The task is to find the strain along [0001] under uniaxial stress at which Ga3AlN4 (P3m1) has a volume per atom of 11.44 Å³, within 0.01 Å³. The calculations are carried out with PBE in VASP. Calculations can only be run at the following settings: -1, 0, +1 and +2 %.

We start at -1 %, which gives 11.41 Å³. Our value is too low. It is known that stretching a crystal usually gives it more volume, so the search continues with 0 %. This gives 11.48 Å³. No available setting meets the target. The results for the neighbouring settings -1 % and 0 % bracket 11.44 Å³, yet both lie outside the tolerance. The best we can do is -1 %, which gives 11.41 Å³, and linear interpolation puts the target at roughly -0.6 %.